At which biaxial strain in the (0001) plane does the mean nearest-neighbour distance of InCuAg2 (P3m1) reach 2.747 Å, within 0.001 Å? Calculations with PET-MAD-S 1.6 in UPET are used to find out. For this, the options are -1.5, -0.75, 0, +0.75 and +1.5 %, with nothing outside that list.

We start at −0.75 %, which gives 2.750 Å. Since the result is above the target and one run cannot show the way, the next run is at +0.75 %. It comes out at 2.742 Å. The last two runs, joined by a straight line, suggest about −0.19 %. At 0 %, the nearest setting on offer, the result is 2.747 Å. At 0 % the result is 2.747 Å, which meets the target of 2.747 Å. That took three runs.